Density of Ca2FeCuO4 (P4/mmm) as a function of biaxial strain in the (001) plane

At which biaxial strain in the (001) plane does the density of Ca2FeCuO4 (P4/mmm) reach 4.63 g/cm³, within 0.01 g/cm³? We answer this with PBEsol calculations in GPAW 26.7.0. The accessible settings are restricted to 0, +1.2, +2.4 and +3.6 %.

The run at 0 % returns 4.72 g/cm³.

The result so far is too high. Given that stretching a crystal usually lowers its density, +1.2 % is run next and yields 4.63 g/cm³.

The result lies within tolerance, so the search stops after two runs.